There are 12 crystals that contain titanium to choose from. We look for one with a longitudinal speed of sound of 7.96 km/s, within 0.10 km/s, calculating one candidate at a time with rigid-ion Morse in LAMMPS.

The mean nearest-neighbour distance of each candidate has been calculated before. The table that follows reports these results.

| candidate | mean nearest-neighbour distance (Å) |
|---|---|
| Ca2TiSnO6 (R3) | 2.0385 |
| CaTi2ZnO6 (P4/mmm) | 2.0729 |
| TiGeO4 (Cmmm) | 1.9065 |
| SrMgTi2O6 (Fm-3m) | 2.0960 |
| Zr2TiSnO8 (Pmma) | 2.0233 |
| BaSrTi2O6 (Fm-3m) | 2.1465 |
| Ca2ZrTiO6 (P4mm) | 2.0967 |
| Ba3Ti2SnO9 (P-3m1) | 2.1682 |
| Ba2SrZrTi2O9 (P-3m1) | 2.1595 |
| TiSiGe2O8 (Cmmm) | 1.8725 |
| TiCo2SnO6 (R3) | 1.9756 |
| Ba2ZrTiO6 (Fm-3m) | 2.1796 |

Among crystals that contain titanium, a larger mean nearest-neighbour distance has in earlier results mostly gone together with a lower longitudinal speed of sound. The search draws on this tendency.

A first calculation for BaSrTi2O6 gives a longitudinal speed of sound of 7.20 km/s.

The result falls short of the target. We therefore turn to SrMgTi2O6, whose mean nearest-neighbour distance of 2.0960 Å is smaller. Its value is 8.36 km/s.

By a linear estimate from the last two results, the target corresponds to a mean nearest-neighbour distance near 2.1134 Å. The closest remaining candidate is Ca2ZrTiO6 (2.0967 Å), which yields 8.01 km/s.

The tolerance is satisfied. The search ends with this crystal.